The target is an elastic constant C11 of 405 GPa for WSi2 (I4/mmm), within 3 GPa. We calculate with PET-OMAD-S in UPET to locate the pressure that gives it. Runs are available at 0, 2.5, 5 and 10 GPa and at no other setting.

Our first run uses 0 GPa and returns 392 GPa.
The opening run at the edge of the range returns a value below the target. That leaves settings on one side only, and 2.5 GPa comes next, with a result of 406 GPa.
With this the search reaches 405 GPa within the tolerance and stops.
Interpolating between the runs, we expect exactly 405 GPa at about 2.32 GPa.